## Finding a crystal with a chosen effective electron mass among crystals of three elements

Which of 14 crystals of three elements has an effective electron mass of 0.26 mₑ, within 0.03 mₑ? To find out, the effective electron mass was calculated for one candidate after another with PBEsol in FLEUR. Before these calculations, the structures were relaxed using a different method, PBE. Earlier calculations give the minimum direct gap for every candidate, as shown in the following table.

| candidate | structure | minimum direct gap (eV) |
|---|---|---|
| ZnAl2O4 | spinel | 3.754 |
| YAlO3 | cubic perovskite | 3.373 |
| Al3Sb2As | P3m1 | 0.300 |
| CsCaF3 | cubic perovskite | 6.767 |
| AlIn3O6 | Cm | 0.919 |
| Si3SnO8 | Immm | 3.199 |
| Ca2PbCl6 | P-3m1 | 4.045 |
| HfPtGe | half-Heusler | 1.060 |
| TiSiO4 | Cmmm | 1.026 |
| Zn2TeSe | P3m1 | 0.356 |
| GeSnO3 | Amm2 | 2.078 |
| PbClF | P6_3/mmc | 3.518 |
| Al4P3N | P-43m | 0.541 |
| Si5PbN8 | R-3m | 0.943 |

For crystals of three elements, earlier results suggest that a larger minimum direct gap usually goes with a larger effective electron mass. This trend helped to decide which candidate to try next.

1. I began with Si3SnO8, which gives 0.33 mₑ.
2. As this is too high, a crystal with a smaller minimum direct gap was needed, and GeSnO3, at 2.078 eV, gives 0.35 mₑ.
3. For GeSnO3 the value went the wrong way, which shows that the minimum direct gap does not decide everything. The search carries on from here. Since the result is too high, I moved to HfPtGe, whose minimum direct gap is smaller at 1.060 eV, and this gives 0.26 mₑ.

The result is within the tolerance of the target, which means this is the crystal being looked for. The search took three runs.